## Finding the biaxial strain in the (110) plane that gives CdGeP2 (I-42d) a chosen reflectance at 589 nm

At which biaxial strain in the (110) plane does the reflectance at 589 nm of CdGeP2 (I-42d) reach 32.0 %, within 0.1 %? Calculations with HSE06 in VASP 6.6.1 answer this. The choice is limited to 0, +0.8, +1.6 and +2.4 %, since runs are possible only there.

Starting at 0 %, the value is 31.1 %. Too low at the end of the range: the first run leaves only one side to search. Running +0.8 % next gives 31.2 %. The target is still further on, so +2.4 % comes next. It gives 32.0 %. That lies close enough to the target of 32.0 %, and the search stops here.

The table below lists all runs in the order in which they were made.

```
strain (%),reflectance at 589 nm (%)
0,31.1
0.8,31.2
2.4,32.0
```